The goal is a crystal with a maximum zone-centre phonon frequency without LO shift of 260.1 cm⁻¹, within 20.0 cm⁻¹, from a pool of 10 crystals of space group I4mm. Calculations with PET-OMat-S, run in UPET 0.3.1, check the candidates one by one. What is known in advance is the mean atomic mass of each candidate, given in the following table.

| candidate | mean atomic mass (u) |
|---|---|
| LuScAlN3 | 48 |
| BaNi2SiGe | 71 |
| ZrHfNbN3 | 67 |
| HfTiCrN3 | 53 |
| Ti3NbMoN5 | 40 |
| ScVHg | 99 |
| AlNiPt | 94 |
| TiVHg | 100 |
| InCuSn | 99 |
| CoRhRu | 88 |

Earlier results for crystals of space group I4mm show that those with a higher mean atomic mass mostly have a lower maximum zone-centre phonon frequency without LO shift. This guides the choice of the next candidate.

For Ti3NbMoN5, the first candidate, the result is 619.6 cm⁻¹. That is too high, so the next candidate should have a higher mean atomic mass: BaNi2SiGe, at 71 u. It gives 349.6 cm⁻¹. The last two results, taken along a straight line, suggest a mean atomic mass of about 81 u. Among the remaining candidates, CoRhRu with 88 u lies closest. Its result is 251.7 cm⁻¹. The value lies within the tolerance, which makes this crystal the answer to the search.